At which share of Ge replaced by C does the lattice parameter b of Si5Ge6Sn (Cm) reach 3.50 Å, within 0.04 Å? To answer this, we ran PBEsol calculations in GPAW. Keep in mind that results exist only at 0, 16.7, 50, 83.3 and 100 %.

We start at 0 %, which gives 3.99 Å. An extreme setting was tried first. The value there is too high. Only one direction is left open. Setting 50 % is run next. It yields 3.52 Å. This is close enough to the target of 3.50 Å, and the search ends after two runs.